Which of 14 crystals of space group Amm2 that contain oxygen has a density of 4.822 g/cm³, within 0.200 g/cm³? To answer this, the candidates are calculated one at a time with r2SCAN in the unnamed plane-wave code. The table below lists the mean atomic mass of each candidate. These values are already known.

| candidate | mean atomic mass (u) |
|---|---|
| YBi3Se2O4 | 93.78 |
| SrTi2SnO6 | 39.81 |
| Ga4SiSnO10 | 36.60 |
| SrHf2SnO6 | 65.93 |
| Ca2NbBiO6 | 47.80 |
| MgTaVO6 | 39.13 |
| K4Na4I3ClO2 | 49.75 |
| Mg5ZnO6 | 23.57 |
| LiTaO3 | 47.18 |
| MgZnGe4O10 | 33.76 |
| BaCaHf2O6 | 63.04 |
| NbAlPb2O6 | 63.03 |
| TaNb2BiO10 | 52.55 |
| CaTi2PbTeO5 | 55.06 |

Earlier work on crystals of space group Amm2 that contain oxygen gives a rule. A higher mean atomic mass mostly means a higher density. The search follows this rule. Ca2NbBiO6 is the first candidate. Its density is 3.778 g/cm³. This lies below the target. A crystal with a higher mean atomic mass is tried next: CaTi2PbTeO5, at 55.06 u. The result is 5.315 g/cm³. A straight line through the last two results puts the target at a mean atomic mass of about 52.73 u. Of the candidates left, TaNb2BiO10 comes nearest, at 52.55 u. It gives 4.954 g/cm³. So this crystal meets the target of 4.822 g/cm³. The search stops.